# Which strain along [100] under uniaxial stress gives Si5GeN8 (Pm) the required volume per atom

PET-OMat-S calculations in UPET 0.3.1 locate the strain along [100] under uniaxial stress that gives Si5GeN8 (Pm) a volume per atom of 10.896 Å³, within 0.010 Å³. The available runs cover -2, -1, 0, +1 and +2 % and no settings in between.

At +1 %, the first run yields 10.998 Å³. The current result is too high, and stretching a crystal usually gives it more volume. The search therefore tries −1 % next and obtains 10.895 Å³. That result meets the tolerance, and the search ends after two runs.